Search over the pressure for a target shear modulus of ZrCo2Si2 (I4/mmm)

The question was at which pressure ZrCo2Si2 (I4/mmm) would have a shear modulus of 128.9 GPa, to within 1.0 GPa. Calculations with PET-OMAD-S in UPET 0.3.1 were used to answer it. We were able to run the calculations at 0, 5, 10, 15 and 20 GPa and at no other settings.

The first setting tried was 5 GPa, and the result was 113.9 GPa. The value was below the target. Since one run could not show the direction, a second run was made at 0 GPa, which gave 106.7 GPa.

A linear estimate from the last two runs put the target at about 15.4 GPa. The closest setting available was 15 GPa, and the run there gave 129.1 GPa. This result was close enough to the target of 128.9 GPa, and the search was stopped after three runs.